Exercise: at which biaxial strain in the (0001) plane does the in-plane stress of Nb5MoN6 (P-6m2) reach 11.176 GPa, within 1.000 GPa? We answer this with calculations using PBEsol in VASP. A calculation is possible at -1.6, -0.8, +0.8 and +1.6 %, but at no other setting.

The first setting is +0.8 %. The value there is 5.906 GPa. The value so far is too low. We know that more stretching needs more tensile stress. So the next setting is +1.6 %, on the side this points to. It gives 11.533 GPa.

This is within the tolerance, so the search ends. If we interpolate between the runs, the value 11.176 GPa lies at about +1.549 %.